Finding the thickness of a film with (11-20) faces that gives HfWN2 (P-6m2) the wanted surface energy

Question for this entry: at which thickness of a film with (11-20) faces does the surface energy of HfWN2 (P-6m2) come to 2.54 J/m² (within 0.01 J/m²)? I answer it with PBE runs in CP2K 2026.2. For this, I am restricted to runs at 4.4, 5.9, 7.4 and 8.8 Å.

Run 1 at 5.9 Å: 2.41 J/m².

Below target. One run is not enough to choose a direction, so next is 4.4 Å, giving 2.54 J/m².

That matches 2.54 J/m² within tolerance. Done.